One at a time, 11 crystals with the zinc-blende structure are calculated with PBEsol in CP2K until one has a maximum zone-centre phonon frequency without LO shift of 208.9 cm⁻¹, within 20.0 cm⁻¹. Earlier calculations give the bulk modulus of each candidate, as listed below.

\begin{tabular}{lr}
\hline
candidate & bulk modulus (GPa) \\
\hline
ZrC & 154 \\
AlSb & 50 \\
CuCl & 64 \\
InAs & 54 \\
InSb & 41 \\
CdSe & 52 \\
CuI & 49 \\
CdTe & 42 \\
TaC & 238 \\
HgSe & 50 \\
CdS & 61 \\
\hline
\end{tabular}

Earlier results suggest a rule for crystals with the zinc-blende structure. Those with a higher bulk modulus mostly show a higher maximum zone-centre phonon frequency without LO shift, and the next candidate is picked accordingly. The search starts with CdS, whose maximum zone-centre phonon frequency without LO shift comes out at 235.4 cm⁻¹. Since the value is too high, CdSe is chosen for its lower bulk modulus of 52 GPa. Its result is 169.2 cm⁻¹. Since the value is too low, InAs is chosen for its higher bulk modulus of 54 GPa. Its result is 209.4 cm⁻¹. The crystal matches the target of 208.9 cm⁻¹, so no further crystals need checking.